Goal: a mean nearest-neighbour distance of 2.377 Å ± 0.001 Å for NiCu (R-3m), by varying the thickness of a film with (11-20) faces. Calculations: PBEsol, SIESTA. The calculations can be run at 3.8, 5, 6.3 and 7.5 Å and at no other setting.

At 5 Å: 2.397 Å. Too high, but which way to go is not yet known. At 7.5 Å: 2.400 Å. Wrong direction, so the next run goes to the other side, at 3.8 Å: 2.377 Å. This lies within the tolerance. Done after three runs.